The goal is the biaxial strain in its plane that brings the mean nearest-neighbour distance of WMoO6 (single layer) to 1.807 Å, with a tolerance of 0.001 Å. The runs use PBEsol in VASP. The available runs cover -1.6, -0.8, 0, +0.8 and +1.6 % and no other settings.

A first run at 0 % returns 1.801 Å.

Because stretching a crystal usually moves its atoms apart, a result that is too low points to +0.8 % as the next setting. That run gives 1.807 Å. This value falls within the tolerance, and the search concludes.